## Target mean nearest-neighbour distance of Cd5Te2Se2S (R3m): search over the biaxial strain in the (0001) plane

This search seeks the biaxial strain in the (0001) plane for which the mean nearest-neighbour distance of Cd5Te2Se2S (R3m) equals 2.6781 Å within 0.0020 Å. All runs are PET-OMat-S calculations in UPET. Only the settings -4.5, -3, -1.5 and 0 % are available for calculation.

The first run, at 0 %, gives 2.6882 Å. The search has so far given a value that is too high. We used the fact that stretching a crystal usually moves its atoms apart to choose the next setting. That setting is -3 %. The result is 2.6653 Å. A straight line through the last two runs reaches the target at about -1.3 %. The nearest available setting is -1.5 %, which gives 2.6775 Å. This result matches the target of 2.6781 Å within the tolerance. The search ends here, after three runs.